We look for a density of 3.676 g/cm³, within 0.100 g/cm³, among 9 crystals that contain magnesium. Each candidate is calculated in turn with LDA in GPAW. For every candidate the mean atomic mass is known in advance. It is given in the table below.

| candidate | mean atomic mass (u) |
|---|---|
| Mg3TeS2 (P3m1) | 44.1 |
| MgTe (P6_3/mmc) | 76.0 |
| MgPb2Se3 (P-3m1) | 112.6 |
| MgPbTeSe (P3m1) | 109.5 |
| LuMgAlO4 (I4mm) | 41.5 |
| Mg2SeS (P-4m2) | 39.9 |
| Mg2SiO4 (spinel) | 20.1 |
| NaMgSb (P4/nmm) | 56.4 |
| Mg2AlCuTe4 (I-42m) | 81.2 |

Earlier results for crystals that contain magnesium show that those with a higher mean atomic mass mostly have a higher density. This guides the choice of the next candidate.

The first candidate is MgPbTeSe, with a density of 5.526 g/cm³. Too high, so a lower mean atomic mass is wanted next. MgTe, with 76.0 u, gives 4.172 g/cm³. The linear estimate from the last two results is a mean atomic mass of about 63.7 u. The closest remaining candidate is NaMgSb (56.4 u). It gives 3.639 g/cm³. The result is within the tolerance. This is the crystal we were searching for.